Among 9 crystals of space group I4/mmm that contain nitrogen, the aim is to find one with a Debye temperature of 642.32 K, within 9.00 K. The Debye temperature is calculated with r2SCAN in the unnamed plane-wave code, one candidate at a time. For each candidate the mean atomic mass is known in advance, as listed below.

| candidate | mean atomic mass (u) |
|---|---|
| Ti2VCN2 | 31.1 |
| HfTi2CN2 | 52.4 |
| Zr2HfCN2 | 66.8 |
| YSc2N3 | 36.8 |
| HfTi2N3 | 52.7 |
| YSc2InN4 | 43.7 |
| Zr3CN2 | 52.3 |
| Y3InN4 | 54.7 |
| Ti2NbCN2 | 38.1 |

Earlier work on crystals of space group I4/mmm that contain nitrogen links the mean atomic mass to the Debye temperature inversely. Where the mean atomic mass is higher, the Debye temperature mostly falls. This guides the selection.

The calculation begins with HfTi2CN2 and yields 733.45 K. The target lies below this value. The next crystal should have a higher mean atomic mass, and Zr2HfCN2, at 66.8 u, is chosen. Its result is 641.94 K. This crystal is therefore the one sought, and the search ends.